This memo records a search for the pressure at which NiIrRu2Si8 (R3m) has a change in volume per atom of −3.05 %, within 0.30 %, using PBE in the unnamed plane-wave code. Calculations can be carried out for 5, 10, 15 and 20 GPa only, and at no other setting.

Run 1 at 15 GPa: −7.67 %.

This is below the target. One run does not show which direction to go, so a second run is made at 5 GPa. It gives −2.98 %.

The result meets the target of −3.05 % within tolerance. The search ends after two runs.

Interpolated between runs, the value would be exactly −3.05 % at roughly 5.15 GPa.